This search covers 14 crystals that contain iron and targets a longitudinal speed of sound of 5.764 km/s within 0.100 km/s. The longitudinal speed of sound is calculated for each candidate in turn, with PET-OMat-S in UPET 0.3.1. The table below gives the known mean atomic mass of every candidate.

| candidate | mean atomic mass (u) |
|---|---|
| LiZnFe2As2 (Pmma) | 55.6 |
| Fe2Ni3 (C2/m) | 57.6 |
| Fe3CoB4 (Pm) | 33.7 |
| MnFeNi2 (Pmmm) | 57.0 |
| FePt (P4/mmm) | 125.5 |
| MnFe2 (Fmmm) | 55.5 |
| Fe3Co2Pt (P4/mmm) | 80.1 |
| FeNiTe2 (P-3m1) | 92.4 |
| MnFe6Pt (P4/mmm) | 73.1 |
| Fe5Co4Pd (P4/m) | 62.1 |
| FeCoNi (Pmm2) | 57.8 |
| CrFeC2 (P-6m2) | 33.0 |
| MnFeSb (P-62m) | 77.5 |
| TiFePd (Imma) | 70.0 |

We are guided by a trend from earlier results for crystals that contain iron: a higher mean atomic mass mostly comes with a lower longitudinal speed of sound.

The first result, for MnFe6Pt, is 4.958 km/s. The result is below the target. Next is MnFeNi2, with a lower mean atomic mass of 57.0 u, giving 5.056 km/s. Since the value falls short, we try CrFeC2, whose mean atomic mass is lower at 33.0 u. It gives 7.953 km/s. Fitting a straight line to the last two results gives a mean atomic mass near 51.1 u. Running MnFe2, at 55.5 u, yields 5.770 km/s. The search ends here, since this crystal is the one that matches 5.764 km/s.